**The biaxial strain in the (0001) plane that gives Ru4Mo (P-6m2) a chosen volume per atom**

The task is to find a biaxial strain in the (0001) plane for Ru4Mo (P-6m2). At that biaxial strain in the (0001) plane, the volume per atom should be 13.898 Å³, within 0.040 Å³. Calculations with PBEsol in VASP answer this. The settings at which a calculation may be performed are restricted to -2, -1, 0, +1 and +2 %.

The first result is 13.719 Å³. It comes from the run at 0 %. So far the result was too low. It is known that stretching a crystal usually gives it more volume. That pointed to +2 % as the next setting. The run gave 14.096 Å³. A linear estimate from the last two runs points to about +0.9 %. The run at +1 % is the nearest possible. Its value is 13.908 Å³. This result is within the tolerance. In total the search used three runs.